We searched among 8 films with (110) faces for one with a surface energy of 0.57 J/m², within 0.08 J/m², calculating the surface energy of one candidate at a time with PBEsol in VASP 6.6.1. Before the search, we gathered the mean nearest-neighbour distance of each candidate from earlier calculations:

| candidate | crystal structure | film | mean nearest-neighbour distance (Å) |
|---|---|---|---|
| In4Au(110) | Ccce | 5.6 Å | 2.78 |
| ZnCu3(110) | Pmmm | 4.2 Å | 2.50 |
| CsBr(110) | CsCl type | 15.0 Å | 3.64 |
| TiO2(110) | I4_1/amd | 4.0 Å | 1.82 |
| AlNi(110) | CsCl type | 14.2 Å | 2.45 |
| MgTaN2(110) | P4/mmm | 4.4 Å | 2.09 |
| FeCoNi2(110) | P4mm | 3.5 Å | 2.35 |
| HfNiSi(110) | half-Heusler | 6.1 Å | 2.38 |

Earlier data on films with (110) faces showed a larger mean nearest-neighbour distance mostly paired with a lower surface energy. The next candidate was chosen with this in mind. A first run was made for HfNiSi(110), giving 2.55 J/m². Since the last result was too high, a candidate with a larger mean nearest-neighbour distance was taken. For In4Au(110) (2.78 Å), 0.55 J/m² was obtained. The result was within the tolerance of the target, which identified this crystal as the one sought.